Target volume per atom within a set of crystals of space group Pm-3

Using HSE06 in the unnamed plane-wave code, we calculate the volume per atom of 11 crystals of space group Pm-3 one by one until one reaches 16.4 Å³ within 0.1 Å³. The mean atomic mass of each candidate is already known:

```
candidate,mean atomic mass (u)
V6CoRh,58.44
V6AlSn,56.42
V6SiSn,56.56
V6SnSb,68.27
Ti6AlNi,46.61
RhIrW6,174.77
Ta6RhIr,172.60
Ta6AlNi,146.42
V6SnPb,78.95
V6GeSn,62.12
RhIrMo6,108.85
```

For crystals of space group Pm-3, earlier results link a higher mean atomic mass mostly to a larger volume per atom. The next candidate is chosen accordingly.

Run 1, V6AlSn: 14.1 Å³. Below target. The next candidate, Ta6AlNi, has a higher mean atomic mass of 146.42 u and gives 16.8 Å³. The result is above the target, so the next candidate has a lower mean atomic mass. RhIrMo6, at 108.85 u, gives 15.0 Å³. With all three runs done, the search has not reached its target of 16.4 Å³. The mean atomic mass sought should fall between 108.85 u and 146.42 u, as the results and the search rule indicate, but the untried candidates all lie outside that range. The closest value, 16.8 Å³, belongs to Ta6AlNi.